Target: a mean nearest-neighbour distance of 3.196 Å for Sr2Si (Pnma), with a tolerance of 0.003 Å. We vary the biaxial strain in the (010) plane and calculate each case with PET-MAD-S 1.6 in UPET 0.3.1. The settings we can actually compute are -1.5, -0.75, 0, +0.75 and +1.5 %, and no others.

The first calculation is at 0 %, and it gives 3.213 Å.

The value so far is too high. Since stretching a crystal usually moves its atoms apart, the next setting to try is -0.75 %, and it gives 3.196 Å. The result matches 3.196 Å within the tolerance, which ends the search after two runs.